At what pressure does the mean nearest-neighbour distance of MoSiC2 (P3m1) reach 1.926 Å, to within 0.002 Å? We answer this with calculations using PET-MAD-S 1.6 in UPET. The choice is restricted to 0, 4, 8, 12 and 16 GPa, since these are the only settings at which a run can be made.

We begin at 8 GPa and obtain 1.903 Å. So far the value is too low. Physics gives a clear hint here: pressure usually brings the atoms closer together. Following that hint, we move to 0 GPa and obtain 1.925 Å. This is within the tolerance, and the search ends here after two runs.